Target for this search: a lattice parameter c of 8.70 Å for TiNbGe4 (F222), within 0.01 Å, set by choosing the pressure. The runs are done with r2SCAN in VASP. We can run the calculations at 0, 5, 10 and 20 GPa, and at no other settings.

A first run at 0 GPa comes out at 8.82 Å. Our value at this stage is too high, and pressure usually shortens the lattice parameters. The next setting is therefore 10 GPa, with a result of 8.69 Å.

Here the result falls within the tolerance around the target 8.70 Å, and the search ends. Exactly 8.70 Å would correspond to about 9.23 GPa, interpolated between the runs.